# Screening crystals of the NiAs type by elastic constant C44

Here 14 crystals of the NiAs type are searched for an elastic constant C44 of 68.98 GPa, within 9.00 GPa, with one candidate at a time calculated by PET-OMAD-S in UPET. Earlier calculations provide the formation energy for every candidate, as collected in the following table.

| candidate | formation energy (eV/atom) |
|---|---|
| AlAg | -0.0925 |
| AlAs | -0.2616 |
| AlSb | 0.0175 |
| CdSe | -0.4362 |
| VN | -1.2980 |
| InAu | -0.2194 |
| AlRu | -0.3599 |
| ScTe | -1.2357 |
| TiS | -1.6044 |
| PtSn | -0.5928 |
| VP | -0.9170 |
| NbP | -1.0379 |
| AlRh | -0.7629 |
| CdS | -0.5015 |

For crystals of the NiAs type, earlier results indicate that the elastic constant C44 is mostly lower where the formation energy is higher. The search uses this as a guide.

1. The first candidate is InAu, and its elastic constant C44 comes out as 30.69 GPa.
2. That is too low, so a crystal with a lower formation energy comes next: CdSe, whose formation energy is -0.4362 eV/atom. It gives 6.79 GPa.
3. For CdSe, the result moved away from the target, against the rule of thumb, so the formation energy is evidently not all that counts. The search goes on. Next, because the value is too low, comes VP, whose formation energy of -0.9170 eV/atom is lower. Its result is 228.78 GPa.
4. By a linear estimate from the last two results, the target corresponds to a formation energy of about -0.5709 eV/atom. The closest remaining candidate, PtSn at -0.5928 eV/atom, gives 57.90 GPa.
5. The value falls short, so the choice falls on a lower formation energy: AlRh (-0.7629 eV/atom) yields 69.70 GPa.

The crystal thus meets the target within the tolerance, and the search ended.